# Setting biaxial strain in the (10-10) plane so that ZnTe (wurtzite) has the wanted density

Which biaxial strain in the (10-10) plane gives ZnTe (wurtzite) a density of 5.69 g/cm³, within 0.01 g/cm³? Each run is an HSE06 calculation in VASP. Calculations can be done at -2.4, -1.6, -0.8 and 0 % only.

The first run, at 0 %, gives 5.53 g/cm³. The value so far is too low. Since stretching a crystal usually lowers its density, the next setting is -1.6 %, which gives 5.64 g/cm³. On a straight line through the last two runs, the target falls at about -2.33 %. The run at -2.4 %, closest to that, gives 5.69 g/cm³. This meets the target within the tolerance, and no further runs are needed.